This search runs through 10 crystals of space group P6_3/mcm to find an elastic constant C44 of 150.14 GPa, allowing 3.00 GPa. Calculations with PET-OMAD-S in UPET 0.3.1 are done for one crystal at a time. The table lists the formation energy of each candidate, taken from earlier calculations.

<table>
<tr><th>candidate</th><th>formation energy (eV/atom)</th></tr>
<tr><td>Ti2Nb3Si3</td><td>-0.7621</td></tr>
<tr><td>Ta5C6</td><td>-0.2192</td></tr>
<tr><td>Ta5P6</td><td>-0.6272</td></tr>
<tr><td>Hf3Ti2Si3</td><td>-0.8737</td></tr>
<tr><td>Sr6GaP5</td><td>-1.0265</td></tr>
<tr><td>Zr3Nb2Al3</td><td>-0.3488</td></tr>
<tr><td>Hf3Nb2Al3</td><td>-0.3197</td></tr>
<tr><td>Ca5Bi3</td><td>-0.9039</td></tr>
<tr><td>Sr6GaAs5</td><td>-1.0426</td></tr>
<tr><td>Y5Bi3</td><td>-0.8129</td></tr>
</table>

The choice is guided by earlier results for crystals of space group P6_3/mcm. In these, a higher formation energy mostly accompanies a higher elastic constant C44.

Starting with Hf3Ti2Si3, the result is 67.94 GPa. Since the value is too low, the search moves to a higher formation energy. Hf3Nb2Al3, with -0.3197 eV/atom, gives 54.65 GPa. Hf3Nb2Al3 does not follow the expected trend, since its result lies further from the target. The formation energy is not the only influence. The search is continued. Since the value is too low, the search moves to a higher formation energy. Ta5C6, with -0.2192 eV/atom, gives 149.63 GPa. This is the crystal sought. The search ends after three runs.